This page tracks a search through 11 crystals of three elements for a density of 7.2 g/cm³ within 0.2 g/cm³, with each candidate calculated separately in GPAW 26.7.0 at the MS2 level. The following table lists the mean atomic mass of all candidates, which is already available.

```
candidate              mean atomic mass (u)
TiRhAs (half-Heusler)                 75.23
InAgO2 (R-3m)                         63.67
CdGeAs2 (I-42d)                       83.72
CdPbS2 (P-4m2)                        95.93
In4SbAs3 (P-43m)                     100.73
KNbS3 (R3m)                           45.64
Al2NiRu (Heusler)                     53.43
TaAlPt (half-Heusler)                134.34
Pb2SeS (R-3m)                        131.36
VCu3S4 (P-43m)                        46.23
Si4GeC3 (P-43m)                       27.63
```

Earlier results for crystals of three elements show that those with a higher mean atomic mass mostly have a higher density, and this guides which candidate to try next. For TaAlPt, the first candidate, the calculation yields 12.3 g/cm³. Because the result is too high, we choose InAgO2 next, whose mean atomic mass of 63.67 u is lower. Its value is 7.2 g/cm³. That matches the target of 7.2 g/cm³ closely enough, and this crystal is the one the search was after.